Finding a crystal with the wanted electron affinity among films with (11-20) faces

Goal: find which of 12 films with (11-20) faces comes to an electron affinity of 2.5 eV, within 0.1 eV. I ran r2SCAN in the unnamed plane-wave code, one candidate after another. The crystal structures were relaxed with LDA before these calculations. From earlier calculations I have the band gap for every candidate:

```
candidate           crystal structure             film  band gap (eV)
Hg2AsI(11-20)                     R3m            4.4 Å          2.394
MgSnTeS(11-20)                    R3m            6.1 Å          1.706
Ga5AsP2N2(11-20)                  R3m            3.6 Å          2.515
SiGe3(11-20)                      R3m  7.9 Å, H-capped          1.429
In4As3N(11-20)                    R3m            4.1 Å          1.864
MgSiO3(11-20)                     R-3            9.4 Å          4.520
In2S3(11-20)                      R-3           12.9 Å          1.555
Ga2AsP(11-20)                     R3m            7.8 Å          1.302
Si3Ge3Sn2C2(11-20)                R3m            3.7 Å          0.301
Al2InBSb4(11-20)                  R3m            8.4 Å          0.741
Zr2SN2(11-20)                P6_3/mmc            5.4 Å          1.731
MgSnN2(11-20)                     R3m            5.1 Å          0.350
```

I chose the next candidate using a trend from earlier results for films with (11-20) faces: where the band gap is larger, the electron affinity is mostly smaller.

1. For MgSnN2(11-20), the first one I calculated, the electron affinity is 4.7 eV.
2. Too high. I moved to Ga5AsP2N2(11-20), whose band gap is larger at 2.515 eV, and got 3.4 eV.
3. A straight line through the last two results puts the target at a band gap of about 4.014 eV. The nearest candidate left is MgSiO3(11-20) (4.520 eV), and it gives 2.5 eV.

That matches the target of 2.5 eV within the tolerance, so this crystal is the one, found after three runs.